EAM calculations in LAMMPS are used to identify, among 9 crystals with the cubic Laves structure, a crystal whose maximum zone-centre phonon frequency without LO shift equals 326 cm⁻¹ within 7 cm⁻¹. One candidate is calculated at a time. The following table lists the candidates together with their volume per atom, taken from earlier calculations.

| candidate | volume per atom (Å³) |
|---|---|
| ZrMo2 | 18.087 |
| ZrFe2 | 13.675 |
| TaFe2 | 13.031 |
| ZrW2 | 18.512 |
| MgAg2 | 19.540 |
| Au2Pb | 21.095 |
| Cu2Au | 13.566 |
| ZrCo2 | 13.876 |
| TiMo2 | 17.578 |

The choice of candidates is guided by earlier results for crystals with the cubic Laves structure, in which those with a larger volume per atom mostly show a lower maximum zone-centre phonon frequency without LO shift. A value of 128 cm⁻¹ is obtained for Au2Pb, the first candidate. The result lies below the target, and the next candidate is therefore ZrFe2, whose volume per atom is smaller at 13.675 Å³. A value of 399 cm⁻¹ is obtained. As the result is too high, TiMo2 is calculated next, its volume per atom of 17.578 Å³ being larger. It yields 322 cm⁻¹. With this value, the target of 326 cm⁻¹ is reached, and this crystal was taken as the answer after three runs.